This search asks which pressure gives Kr (fcc) a reflectance at 589 nm of 4.8 %, to within 0.1 %. Each step is an r2SCAN+D3(BJ) (shifted to the HISS gap) calculation in VASP 6.6.1. We can compute the crystal only at 0, 2, 4, 6 and 8 GPa.

At 8 GPa, the calculation returns 5.7 %. The search starts at an extreme setting, and the value there is too high. That leaves only one direction to go. Setting 6 GPa comes next and yields 5.3 %.

Fitting a straight line to the last two runs, we expect the target at about 3.5 GPa. The run at 4 GPa, the nearest setting, returns 4.8 %. This result lies close enough to the target of 4.8 %, and the search ends after three runs.

The table that follows brings the runs together in the order in which we performed them.

| pressure (GPa) | reflectance at 589 nm (%) |
|---|---|
| 8 | 5.7 |
| 6 | 5.3 |
| 4 | 4.8 |